Finding the biaxial strain in the (001) plane that brings Ge4Te3Se (Pmc2_1) to a chosen band gap

To find where the band gap of Ge4Te3Se (Pmc2_1) comes to 0.804 eV, within 0.020 eV, we vary the biaxial strain in the (001) plane and calculate each setting with HSE06 in VASP. The atomic positions and cell shapes are relaxed beforehand with r2SCAN+rVV10. Only the settings -1.5, 0, +1.5 and +3 % are available for calculation.

The first run, at 0 %, gives 0.695 eV. That is too low, and one run does not show which way to go, so we try +3 %. It gives 0.858 eV. Fitting a straight line to the last two runs, we expect the target at about +2.0 %. The run at +1.5 %, the nearest setting, returns 0.810 eV. That meets the target of 0.804 eV within the tolerance, so no further runs are needed.